**Searching crystals that contain zinc for a wanted longitudinal speed of sound**

Here we search 14 crystals that contain zinc for one whose longitudinal speed of sound comes to 3.78 km/s within 0.08 km/s. Calculations with MACE-MPA-0 in MACE are run for one candidate at a time.

Here are the candidates with their mean atomic mass, which is known in advance.

```
candidate       structure  mean atomic mass (u)
ZnCdSnO4             Pmma                 51.50
Zn3Al6In               P1                 47.29
Mg2Zn2CdSe5           R3m                 68.66
Hf2ZnHgO6              R3                 71.89
Zn4TeSeS2           P-42m                 66.53
ZnSnO2               C2/m                 54.02
Ba3Zn3As2TeO14       P321                 48.24
MgZn3Se2S2           Cmm2                 55.31
Sr2ZnTeO6           Fm-3m                 46.42
HfTa2ZnO8              P2                 61.15
HfZn3              I4/mmm                 93.66
Ca3ZnO4             P-43m                 31.20
ZnCuO2                R3m                 40.23
Ba3ZnO              Pm-3m                 98.67
```

For crystals that contain zinc, earlier results show that the mean atomic mass and the longitudinal speed of sound mostly move in opposite directions, so that a higher mean atomic mass goes with a lower longitudinal speed of sound. We used this trend to pick the next candidate.

The calculation for MgZn3Se2S2, the first candidate, gives 4.80 km/s. That is too high. The next candidate should have a higher mean atomic mass, so we choose Hf2ZnHgO6, with 71.89 u, and obtain 3.73 km/s. This crystal fulfils the target of 3.78 km/s. It is the one we were looking for, found after two runs.